I looked for the biaxial strain in the (100) plane at which the band gap of Si3GeO8 (C2/m) comes to 5.725 eV, within 0.030 eV, using HSE06@PBE in GPAW 26.7.0. The structures used here were relaxed beforehand with PBEsol. The setup allows runs at -1, 0, +1 and +2 % and at no other settings.

The first setting is 0 %. The result is 5.919 eV.

The value is too high. With only one run the direction is unknown, so I tried +1 %, which gives 5.712 eV.

This meets the target of 5.725 eV within the tolerance, and the search stops after two runs.

Interpolated between the runs, the value 5.725 eV falls at about +0.94 %.